I wanted to find the strain along [100] under uniaxial stress at which WMo3O12 (Pm) had a minimum direct gap of 2.54 eV, to within 0.05 eV, and ran PBEsol calculations in CP2K to find it. The crystal structures had been relaxed with rev-vdW-DF2 before these calculations. Runs were possible at -2.4, -1.2, 0, +1.2 and +2.4 % and at no other settings.

I started at 0 %, which gave 2.18 eV. The result fell short of the target, and I did not yet know which way to go, so I ran -2.4 % next to find out. It gave 1.61 eV.

Drawing a straight line through the last two results put the target at roughly +1.5 %, so I ran the closest available setting, +1.2 %. It gave 2.40 eV. From a linear estimate based on the last two runs, the target lay at about +1.8 %. I used +2.4 %, the nearest setting available, and got 2.55 eV. The result was within the tolerance, which ended the search after four runs.